The question here is at which biaxial strain in the (001) plane the mean nearest-neighbour distance of Si3GeO8 (C2/m) reaches 1.8062 Å, within 0.0020 Å. Calculations with rigid-ion Morse in LAMMPS answer it. Since the calculations can only be done at -2.4, -1.6, -0.8 and 0 %, the question really comes down to which of these settings gets closest.

I started at 0 %, which gives 1.8270 Å. The current result is too high, and stretching a crystal usually moves its atoms apart. Putting those two together, the next setting to try was -1.6 %. It gave 1.8050 Å.

This result is within the tolerance, which ends the search. By interpolation between the runs, the setting for exactly 1.8062 Å is about -1.513 %.